# Dependence of the lattice parameter a of Mg2Si (antifluorite) on share of Si replaced by Sn

At which share of Si replaced by Sn does the lattice parameter a of Mg2Si (antifluorite) come to 6.43 Å, within 0.02 Å? We answer this with PBEsol calculations in VASP. Calculations are available only at 0, 25, 50, 75 and 100 %.

The first run, at 50 %, gives 6.53 Å. Since the result exceeds the target and the direction of change is not yet known, a second run follows at 0 %, yielding 6.32 Å. From the last two runs, a linear estimate puts the target at about 26 %. The closest available setting is 25 %, which gives 6.43 Å. The target of 6.43 Å is thus met within the tolerance, and the search stops here.